**Finding the thickness of a film with (110) faces that gives Fe3Si (Fm-3m) the wanted density of states near the Fermi level**

The question is at which thickness of a film with (110) faces the density of states near the Fermi level of Fe3Si (Fm-3m) reaches 0.906 states/eV per atom, within 0.006 states/eV per atom. I answered it with PBE calculations in VASP 6.6.1. For reference, the setup only allows runs at 4, 5.9, 7.9 and 9.9 Å.

The first setting tried is 4 Å, which gives 1.085 states/eV per atom. Since the first run used an extreme setting and its value was too high, the search can only move one way from there. The next run, with 5.9 Å, gave 0.955 states/eV per atom.

Still not there, though the change went the right way. The next run, at 7.9 Å, gives 0.920 states/eV per atom. That was a step in the right direction but too small. At 9.9 Å, further on, the result is 0.906 states/eV per atom. That sits within the tolerance of the target, so no further runs are needed. Total: four runs.